Which of 8 crystals that contain tantalum has a density of states near the Fermi level of 0.34 states/eV per atom, within 0.02 states/eV per atom? We calculate the density of states near the Fermi level for one candidate at a time with HSE06 in the unnamed plane-wave code. The crystal structures had been relaxed beforehand with r2SCAN. The candidates and their known mean atomic mass are as follows.

| candidate | structure | mean atomic mass (u) |
|---|---|---|
| Ti3TaSi4 | Pmm2 | 54.6 |
| Ta6Nb | C2/m | 168.4 |
| TaNb2CN2 | Amm2 | 67.8 |
| Ti3TaSi2Ge2 | Pmmm | 65.7 |
| TaPd3 | P6_3/mmc | 125.1 |
| TaSi3C4 | P3m1 | 39.2 |
| TiTaV2Si4 | Pmm2 | 55.4 |
| Hf2Ta3 | C2/m | 180.0 |

The choice is guided by earlier results for crystals that contain tantalum: those whose mean atomic mass is higher mostly have a density of states near the Fermi level that is higher.

Starting with Ta6Nb, the calculation gives 1.10 states/eV per atom. That is too high, so we turn to a crystal with a lower mean atomic mass: TaSi3C4, whose mean atomic mass is 39.2 u. It gives 0.25 states/eV per atom. A linear estimate through the two most recent results gives a mean atomic mass of about 52.9 u. Of the candidates still available, Ti3TaSi4 lies nearest at 54.6 u, and its result is 0.35 states/eV per atom. This is the crystal we were looking for, so the search stops here.